From a pool of 13 crystals of space group C2/m, one candidate at a time is calculated with SevenNet-0 in SevenNet 0.13.0, with the goal of finding a shear modulus of 44.95 GPa to within 2.00 GPa.

The candidates are listed below together with their volume per atom, as obtained in earlier calculations.

| candidate | volume per atom (Å³) |
|---|---|
| Cu5Pt | 12.63 |
| Fe3Ni2 | 11.35 |
| Mg4SiSnO8 | 10.97 |
| Ti5SnP6 | 16.36 |
| Ge4Te2SeS | 24.35 |
| MgHfO3 | 13.24 |
| YSc6InN8 | 12.12 |
| HfNbIr2O8 | 11.85 |
| La8TeSe2SO8 | 21.19 |
| Ti3Al2Ga | 16.01 |
| Sn6Te5Se | 32.03 |
| LaScCu2O4 | 15.63 |
| HfZn3Al2Ga | 18.34 |

Among crystals of space group C2/m, previous calculations show that a larger volume per atom generally accompanies a lower shear modulus. The selection is informed by this correlation.

1. The initial calculation, for Fe3Ni2, returns a shear modulus of 50.03 GPa.
2. Since the result lies above the target, the next candidate should have a larger volume per atom. The choice is Cu5Pt (12.63 Å³), giving 44.91 GPa.

Agreement with 44.95 GPa is achieved within the tolerance, identifying this crystal as the one sought.